**Finding the pressure that gives NaN3 (R-3m) the minimum direct gap I want**

The question is at which pressure the minimum direct gap of NaN3 (R-3m) reaches 4.60 eV, within 0.02 eV, and r2SCAN calculations in GPAW 26.7.0 are used to find it. The geometries used here come from an earlier relaxation with PBEsol. Keep in mind that the available settings are limited to 0, 3, 6 and 9 GPa.

Starting at 0 GPa, the calculation yields 4.87 eV. The first run used the setting at the very end of the range, and its result was too high, so the search continued with the settings on the only side left, beginning with 6 GPa. It gave 4.61 eV. The result is within the tolerance, which ends the search after two runs.